Target: an effective electron mass of 0.707 mₑ, within 0.040 mₑ. Candidates: 14 crystals that contain oxygen. Each is calculated in turn with PBEsol in SIESTA 5.4.2. All geometries come from an earlier relaxation with PBE. Earlier calculations give the minimum direct gap of each candidate:

| candidate | minimum direct gap (eV) |
|---|---|
| Zn2Ga2CdO6 (R3m) | 0.416 |
| Zr2SiSnO8 (I-4m2) | 3.312 |
| Zr2N2O (P1) | 1.849 |
| BaTiO3 (cubic perovskite) | 1.841 |
| ZrHfTi2O8 (Pm) | 3.395 |
| LaYAl2O6 (I-42m) | 3.585 |
| Sr3ZrSn2O9 (P-3m1) | 2.809 |
| GaBiO4 (P3_121) | 0.996 |
| NaSn2BiO6 (P4mm) | 1.240 |
| CaMgPt3O8 (R3m) | 1.283 |
| ScGa3O6 (P-3m1) | 2.044 |
| SnO2 (Pa-3) | 0.409 |
| Na2SrSnO4 (P-6m2) | 1.074 |
| TaNbAg2O6 (C2) | 1.497 |

Earlier results for crystals that contain oxygen show that those with a larger minimum direct gap mostly have a larger effective electron mass. This guides the choice of candidate. The first candidate is SnO2, with an effective electron mass of 0.090 mₑ. Too low. Next comes ScGa3O6, with a larger minimum direct gap of 2.044 eV. Result: 0.276 mₑ. The last result is too low. A larger minimum direct gap points to Zr2SiSnO8 (3.312 eV), which gives 0.727 mₑ. This is the crystal that was looked for, so the search ends.